**Finding the share of Ni replaced by Pd that gives NiSi2 (fluorite) a chosen density**

The aim is to find the share of Ni replaced by Pd at which NiSi2 (fluorite) has a density of 5.5 g/cm³, within 0.1 g/cm³. The runs use MS0 in VASP. Runs can be made at 0, 25, 50, 75 and 100 % only.

The search starts at 25 %. This gives 5.1 g/cm³.
The value is too low. With only one run, the direction is unclear. A run at 75 % gives 5.5 g/cm³.
The value is within the tolerance of the target, so the search stopped.